Calculations with PBEsol in Quantum ESPRESSO serve to find the share of In replaced by B that brings the maximum zone-centre vibration frequency of InAs (zinc blende) to 499 cm⁻¹, to within 30 cm⁻¹. Calculations are available only at 0, 25, 50, 75 and 100 %, so the answer must be chosen from these settings.

The search begins at 50 % with a value of 574 cm⁻¹. This is too high, and one run does not show which way to go, so a second run follows at 100 %. It gives 729 cm⁻¹. The last two points, joined by a straight line, meet the target at roughly 26 %. The closest available setting is 25 %, with a result of 484 cm⁻¹. The target of 499 cm⁻¹ is thereby reached within the tolerance, after three runs in total.

The following table summarizes every run in the sequence in which it was carried out.

| share replaced (%) | max. vibration at Γ (cm⁻¹) |
|---|---|
| 50 | 574 |
| 100 | 729 |
| 25 | 484 |